The search covers 13 crystals of space group Pbam and seeks a band gap of 3.99 eV, within 0.10 eV. The band gap of each candidate is calculated separately with HSE06@PBE in GPAW 26.7.0. The geometries had been optimized with PBEsol prior to the calculations reported here.

The table below lists each candidate together with its mean atomic mass, which is known beforehand.

```json
[
  {"candidate": "Zn2SiO4", "mean atomic mass (u)": 32},
  {"candidate": "Al2Ga2Bi2O9", "mean atomic mass (u)": 50},
  {"candidate": "Cs2HgTe2", "mean atomic mass (u)": 144},
  {"candidate": "Na2CdCl4", "mean atomic mass (u)": 43},
  {"candidate": "K4PbI6", "mean atomic mass (u)": 102},
  {"candidate": "Zn2SnO4", "mean atomic mass (u)": 45},
  {"candidate": "Al2Ga2Bi2S9", "mean atomic mass (u)": 60},
  {"candidate": "Al4Bi2O9", "mean atomic mass (u)": 45},
  {"candidate": "Al2Ga2Bi2Se9", "mean atomic mass (u)": 88},
  {"candidate": "Ta2O5", "mean atomic mass (u)": 63},
  {"candidate": "Cs2HgSe2", "mean atomic mass (u)": 125},
  {"candidate": "Cd2SnO4", "mean atomic mass (u)": 58},
  {"candidate": "Nb2O5", "mean atomic mass (u)": 38}
]
```

Among crystals of space group Pbam, a higher mean atomic mass mostly goes with a smaller value of band gap, according to earlier results. The search makes use of this.

The first candidate is K4PbI6, with a band gap of 3.85 eV. Because the result is too low, Al2Ga2Bi2Se9 is calculated next. Its mean atomic mass of 88 u is lower, and it yields 1.33 eV. Against the rule of thumb, the result for Al2Ga2Bi2Se9 lies further from the target. The mean atomic mass alone does not determine the outcome, so the search proceeds. To raise the value, the next candidate is Zn2SiO4, with a lower mean atomic mass of 32 u. Its result is 4.24 eV. A straight line through the previous two results reaches the target at a mean atomic mass of about 37 u. Calculating Nb2O5, the closest remaining candidate at 38 u, gives 4.43 eV. With Nb2O5, the result moved away from the target. The mean atomic mass is therefore not all that counts, and further candidates are needed. To bring the value down, the next candidate is Al2Ga2Bi2O9, with a higher mean atomic mass of 50 u. Its result is 3.93 eV. This crystal fulfils the condition, which concludes the search.